Calculations with SevenNet-0 in SevenNet, made for one candidate at a time, are to find which of 13 crystals of space group P-3m1 has a formation energy of −1.5387 eV/atom, within 0.0900 eV/atom. The candidates and their known mean atomic masses are as follows.

| candidate | mean atomic mass (u) |
|---|---|
| TaNb2Ru9 | 106.37 |
| ZrTi2N3 | 38.16 |
| Ag3Br2F | 83.74 |
| Zr2VCN2 | 45.57 |
| CuIr | 127.88 |
| Rb2PtF6 | 53.33 |
| Sn3TeSe2 | 106.95 |
| Rb2Al2Sb2O7 | 44.65 |
| Co2IrSi6 | 53.18 |
| TaNb3Mo2 | 108.59 |
| Mg5ZnO6 | 23.57 |
| HfGeO4 | 52.52 |
| Ti3CN2 | 30.60 |

Since earlier results for crystals of space group P-3m1 mostly pair a higher mean atomic mass with a higher formation energy, the candidates are chosen accordingly.

For Ag3Br2F, the first candidate, the calculated formation energy is −0.6037 eV/atom. The value exceeds the target, so the search moves to a lower mean atomic mass, taking Zr2VCN2 (45.57 u). Its result is −1.1419 eV/atom. Since the value is too high, Ti3CN2 is chosen next for its lower mean atomic mass of 30.60 u. It yields −1.5183 eV/atom. The result agrees with −1.5387 eV/atom within the tolerance, which identifies this crystal as the one sought.